# Band gap of Al2AsP (R3m) as a function of thickness of a film with (11-20) faces

The task for Al2AsP (R3m) is to find the thickness of a film with (11-20) faces that brings its band gap to 0.990 eV, within 0.008 eV, using PBEsol calculations in VASP. Of all possible settings, only 3.9, 7.9, 11.8 and 15.8 Å can be used in a run.

The search starts at 3.9 Å, which gives 2.050 eV. With the starting run at the edge of the range and its value too high, all remaining candidates lie on one side. Result for 11.8 Å: 0.994 eV. Close enough to 0.990 eV. Done after two runs.